## Searching crystals of three elements for a wanted maximum atomic spin moment

Here it is shown how one of 10 crystals of three elements can be found with a maximum atomic spin moment within 0.100 μB of 2.530 μB. Each calculation is made with OFR2 in VASP and covers a single candidate.

The mean nearest-neighbour distance of each candidate is known from earlier calculations and is listed in the following table.

| candidate | structure | mean nearest-neighbour distance (Å) |
|---|---|---|
| GdMg2Pt9 | R-3m | 2.73 |
| Mg2NiO3 | Immm | 2.08 |
| MnPd2Sn | Heusler | 2.75 |
| MnFe2Co | P4/mmm | 2.42 |
| MgVN2 | P6_3/mmc | 2.06 |
| MnAg2Sn | Heusler | 2.85 |
| MnPt2Sn | Heusler | 2.76 |
| MnAu2Sn | Heusler | 2.87 |
| MnInCo2 | Heusler | 2.55 |
| NiBiO3 | Imma | 2.03 |

Among crystals of three elements, a larger mean nearest-neighbour distance has mostly been found together with a larger maximum atomic spin moment in earlier results. The search is guided by this rule.

A value of 3.922 μB is obtained for MnPt2Sn, the first candidate.

This result is too high, so a crystal with a smaller mean nearest-neighbour distance is chosen next: MnInCo2, whose mean nearest-neighbour distance is 2.55 Å. It gives 3.020 μB.

From the last two results, a straight line suggests a mean nearest-neighbour distance of about 2.44 Å. The candidate closest to this is MnFe2Co, with 2.42 Å, and a value of 2.476 μB is found.

This result lies within the tolerance, and the search among the crystals is stopped here after three runs.